TiTaN2 (P4/mmm): the biaxial strain in the (001) plane that gives a mean nearest-neighbour distance of 2.1625 Å within 0.0009 Å is sought. Each run uses revPBE in GPAW. Runs are possible only at 0, +0.8, +1.6 and +2.4 %.

Starting at 0 %: 2.1746 Å. Starting at an end of the range gave a value that was too high. That leaves settings on one side only. The next run uses +1.6 % and gives 2.1628 Å. The target is met within tolerance after two runs. No further runs.